Finding the biaxial strain in the (001) plane that gives AlGa2P3 (I-4m2) a chosen volume per atom

At what biaxial strain in the (001) plane does the volume per atom of AlGa2P3 (I-4m2) reach 20.36 Å³, within 0.03 Å³? We answer this with calculations using PBEsol in VASP. Only the following settings are available for runs: -1.5, -0.75, 0, +0.75 and +1.5 %.

The first run, at 0 %, gives 20.22 Å³.

The value so far is too low. Since stretching a crystal usually gives it more volume, the next setting should be +0.75 %. The run at +0.75 % gives 20.38 Å³. The value falls within the tolerance, so no further runs are needed. In all, the search took two runs.